The strain normal to the plane of TiTaSiGe (Pmmm) is to be brought to −1.03 %, within 0.20 %, by choosing the biaxial strain in the (001) plane. Each run is a PBE calculation in VASP 6.6.1. The runs are restricted to -2, -1, +1 and +2 %, and no other settings are available.

The first run, at −1 %, gives 0.99 %. The value so far is too high. Since a crystal that is stretched in a plane usually gets thinner across it, the next setting to try is +1 %, which gives −0.93 %. That is close enough to the target, so we stop here.